Finding the pressure that gives Ni3Cu3Sn2 (Pm) a chosen density

For Ni3Cu3Sn2 (Pm), the density depends on the pressure. We look for the setting that gives 10.12 g/cm³, within 0.03 g/cm³, using PET-MAD-S 1.6 in UPET. Only a fixed set of settings can be run: 0, 3, 6 and 9 GPa.

We start at 0 GPa. The result is 9.54 g/cm³.
Here the result is too low. Since pressure raises the density, we can tell where to look rather than guess. The next run uses 6 GPa, and it yields 9.93 g/cm³.
A straight line through the last two runs reaches the target at about 8.9 GPa. The nearest available setting is 9 GPa, which gives 10.10 g/cm³.
That value is near enough to the target, so we stop after three runs.